10 crystals that contain phosphorus are candidates. Target transverse speed of sound: 2.74 km/s, within 0.02 km/s. Each is calculated in turn with PET-OMAD-S in UPET.

Mean atomic mass is known for all candidates and listed here:

| candidate | structure | mean atomic mass (u) |
|---|---|---|
| Al3Sb2P | Imm2 | 59.24 |
| Ga3BiP2 | I-4m2 | 80.02 |
| Ga6As5P | P3m1 | 68.66 |
| Al4Sb2AsP | Cm | 57.17 |
| Ca2LaPC | P4mm | 52.41 |
| AlTlPN | Pmc2_1 | 69.09 |
| Al6Sb3AsP2 | Cm | 55.34 |
| La4PS3 | Pm-3m | 85.35 |
| Al3GaSb3P | Amm2 | 68.37 |
| AlIn3P4 | P-43m | 61.92 |

For crystals that contain phosphorus, earlier results link a higher mean atomic mass mostly to a lower transverse speed of sound, which guides the next choice.

Al3GaSb3P first: 2.58 km/s. The value lies below the target, and a candidate with a lower mean atomic mass is taken: AlIn3P4 (61.92 u), which gives 2.73 km/s. This crystal lies within tolerance of the target, and the search is complete.